For GaN (wurtzite), the biaxial strain in the (0001) plane is varied until the density equals 6.06 g/cm³ within 0.01 g/cm³. All runs use PET-OMAD-S in UPET. Only the settings -0.5, 0, +0.5 and +1 % can be used for runs.

A first run at +1 % gives 6.02 g/cm³. The value so far is too low. Since stretching a crystal usually lowers its density, 0 % was run next. It gave 6.11 g/cm³. A straight line through the two latest results meets the target at about +0.56 %. The setting +0.5 % is taken as nearest and gives 6.06 g/cm³. The target of 6.06 g/cm³ is met within the tolerance. The search is complete after three runs.